We seek the biaxial strain in the (001) plane at which Ga2AsP (P-4m2) attains a mean nearest-neighbour distance of 2.409 Å, within 0.001 Å, using MACE-MPA-0 calculations in MACE. Calculations are, however, available only at -1.6, -0.8, 0, +0.8 and +1.6 %, so the answer must be drawn from these settings alone.

Starting at 0 %, one obtains 2.417 Å.

-1.6 % is the setting taken next. The reasoning is straightforward: the value is at present too high, and stretching a crystal usually moves its atoms apart. At -1.6 % the calculation gives 2.403 Å.

Taking the last two results to lie on a straight line gives an estimate of about -0.91 %, and the run is made at the nearest available setting, -0.8 %. It gives 2.410 Å.

With the target met to within the tolerance, nothing further is required.